### Looking through crystals that contain sulfur for a set value of minimum direct gap

Which of these 11 crystals that contain sulfur comes to a minimum direct gap of 1.01 eV within 0.04 eV? Candidates are taken one at a time, with PBE+D3(BJ) calculations in GPAW 26.7.0. Before these calculations, all structures were relaxed with PBE.

Each candidate's mean atomic mass is already on hand and is given in the table below.

```
candidate,structure,mean atomic mass (u)
CdS,zinc blende,72.23
MgZnCdS3,P3m1,49.71
Be3HgS4,P3m1,44.48
Mg3HgS4,P3m1,50.22
Cd3SeS2,P3m1,80.05
ZnCdSeS,Cm,72.21
MgZn2SeS2,I-4m2,49.69
Cd2SeS,P-4m2,83.96
Zn8SeS7,Pm,51.65
NaS,P-62m,27.52
AlGa3S6,Cm,42.85
```

Earlier results for crystals that contain sulfur show that those with a higher mean atomic mass mostly have a smaller minimum direct gap, which guides the choice here. The first candidate is NaS, and its minimum direct gap comes out as 1.68 eV. That is too high, so a crystal with a higher mean atomic mass is next: Zn8SeS7, whose mean atomic mass is 51.65 u. It gives 1.78 eV. Zn8SeS7 went the wrong way, contrary to the rule of thumb. Clearly mean atomic mass does not settle the matter on its own, and we carry on. As the result is above the target, the next candidate should have a higher mean atomic mass. Cd2SeS, at 83.96 u, comes out at 0.68 eV. A straight line through the last two results puts the target at a mean atomic mass of about 74.27 u. Of those left, CdS (72.23 u) is nearest, and it gives 1.02 eV. This is the crystal we were looking for, so the search stops here.